This search covers 12 films that contain germanium. The target is an ionisation energy of 8.02 eV, with a tolerance of 0.20 eV, and I calculate the candidates singly with PBE0@PBE in GPAW 26.7.0. The starting point was a set of structures relaxed earlier with PBEsol.

The table below gives the band gap of each candidate, as known from earlier calculations.

| candidate | crystal structure | film | band gap (eV) |
|---|---|---|---|
| MgGeO3(001) | C2/c | 5.1 Å | 5.351 |
| Al2Ge2O7(001) | C2/c | 9.1 Å | 6.136 |
| Si5Ge(010) | Imm2 | 17.4 Å, H-capped | 2.025 |
| SiGeN2O(010) | Cc | 5.6 Å | 4.190 |
| Ca4SiGe(101) | P4/mmm | 16.4 Å | 1.735 |
| Al4GeO8(001) | C2/m | 15.1 Å | 4.634 |
| Si3GeSn2(100) | I-4m2 | 4.1 Å, H-capped | 2.809 |
| Ge3TeSeS(11-20) | P3m1 | 5.9 Å | 1.591 |
| Si2Ge3Sn(010) | Imm2 | 18.2 Å, H-capped | 1.744 |
| In2Ge2O7(110) | C2/m | 5.2 Å | 4.111 |
| ZrGeO4(001) | – | 10 Å, O at the surface | 6.622 |
| Si3Ge2(001) | C2/m | 5.3 Å, H-capped | 3.638 |

To choose the next candidate, I relied on earlier results for films that contain germanium: in these, a larger band gap mostly comes with a higher ionisation energy.

The first calculation, for Si3GeSn2(100), gives 5.59 eV.

Since the result is too low, I moved to MgGeO3(001), whose band gap is larger at 5.351 eV. The result is 8.13 eV.

This crystal is the one that matches the target of 8.02 eV, so the search is complete.